**A screen of crystals of four elements by effective electron mass**

Among 11 crystals of four elements, the question is which has an effective electron mass of 0.30 mₑ, within 0.01 mₑ. To answer it, candidates are calculated in turn with LDA in GPAW 26.7.0. The crystal structures were relaxed beforehand with PBE, a different method from the one used for the values here.

For each candidate, the band gap is already known from previous calculations:

| candidate | band gap (eV) |
|---|---|
| LiInTeSe (I2_12_12_1) | 1.25 |
| Li4PbSe2I2 (P4/mmm) | 0.76 |
| Mg2Al3InS8 (R-3m) | 1.58 |
| Mg2HfSiO6 (R3) | 4.68 |
| ScBiSeO2 (Cmcm) | 0.82 |
| Cs2CdCl2F2 (I4/mmm) | 3.10 |
| AlGaIn2O6 (Pm) | 1.42 |
| HfSi2GeO8 (Cm) | 2.96 |
| Li2NbOF5 (P3_1) | 4.06 |
| RbCdGeAs2 (P-1) | 0.57 |
| B4Sb2AsP (Pm) | 0.57 |

Earlier data on crystals of four elements show a tendency that helps here. Those with a larger band gap mostly also have a larger effective electron mass, and the next candidate is chosen accordingly.

First calculated is Li2NbOF5, and the result is 8.32 mₑ. Since the result lies above the target, we turn to a crystal with a smaller band gap. This is RbCdGeAs2, at 0.57 eV, and it gives 0.30 mₑ. The search ends with this crystal, after two runs.